# Finding the biaxial strain in the (10-10) plane that gives InGaZnO4 (R3m) the wanted density

At which biaxial strain in the (10-10) plane does the density of InGaZnO4 (R3m) come to 6.29 g/cm³, within 0.01 g/cm³? We answer this with calculations using r2SCAN in VASP 6.6.1. Calculations were possible only at -1, -0.5, 0, +0.5 and +1 %.

The search begins at 0 %, with a result of 6.35 g/cm³. The value so far is too high. Since stretching a crystal usually lowers its density, the next setting should lie on the side that corrects this, so we try +1 %, which gives 6.29 g/cm³. That is close enough to the target of 6.29 g/cm³, and the search stops after two runs.